One by one, 11 crystals of space group R3m that contain sulfur can be calculated with PBEsol in VASP. The question is which of them has a formation energy of -0.253 eV/atom, within 0.030 eV/atom.

The mean atomic mass of every candidate is already known and listed below.

```
candidate   mean atomic mass (u)
LiInS2                        46
Mg2Cd2TeS3                    62
Cd4HgSe2S3                    90
MgZnCd2S4                     55
CuSiSbS                       61
HfSn3Se4S4                    82
Mg4Te2SeS                     58
PtPbTeS                      140
GaAgSO                        56
Cd7Se2S5                      79
CuGeTeS                       74
```

A pattern from earlier results for crystals of space group R3m that contain sulfur helps here: those whose mean atomic mass is higher mostly have a formation energy that is higher. Calculated first, HfSn3Se4S4 yields a formation energy of -0.602 eV/atom. The result is too low. Aiming higher, we pick a candidate with a higher mean atomic mass, namely Cd4HgSe2S3 with 90 u, and obtain -0.509 eV/atom. That is too low, so the next candidate should have a higher mean atomic mass: PtPbTeS, at 140 u. It gives -0.245 eV/atom. PtPbTeS meets the target with -0.245 eV/atom, after three runs.